This section describes a search among 12 crystals of space group P-62m for one whose elastic constant C13 equals 208.83 GPa, within 6.00 GPa. Each candidate is calculated individually with SevenNet-0 in SevenNet. The following table gives the mean nearest-neighbour distance of each candidate, taken from previous calculations.

```
candidate    mean nearest-neighbour distance (Å)
LiCuSi                                      2.46
CaCuSi                                      2.71
Zr6Ga2Pt                                    2.83
CoWGe                                       2.41
TiReGe                                      2.58
TaNb5C6                                     2.24
NiPdGe                                      2.53
Zr6TiTe2                                    2.90
Hf3Co3Si2Ge                                 2.51
Co3W3Si2Ge                                  2.39
MgFeGe                                      2.54
Hf3Fe3Ge2Pb                                 2.57
```

Previous calculations on crystals of space group P-62m show a tendency for the elastic constant C13 to be lower when the mean nearest-neighbour distance is larger. This tendency informs the choice of the next candidate.

1. The first calculation is carried out for Hf3Co3Si2Ge and yields an elastic constant C13 of 143.58 GPa.
2. As the result is too low, a candidate with a smaller mean nearest-neighbour distance is taken next. For Co3W3Si2Ge (2.39 Å), the calculation gives 204.74 GPa.

The value agrees with the target of 208.83 GPa within the tolerance, so this crystal is the one being looked for.